Goal: find the share of Zn replaced by Mg that brings the lattice parameter a of Zn4CdTe5 (Cm) to 7.8052 Å, give or take 0.0200 Å. Method: PBEsol, code: VASP 6.6.1. Runs are possible only at 0, 12.5, 62.5, 87.5 and 100 %.

Our first setting is 87.5 %. It gives 7.8618 Å.

That is too high, and a single run does not tell us which way to go, so we make a second run at 100 %. It gives 7.9008 Å.

The linear estimate from the two latest results is about 69 %. At 62.5 %, the nearest available setting, the result is 7.7916 Å.

This is close enough to the target of 7.8052 Å, and the search stops after three runs.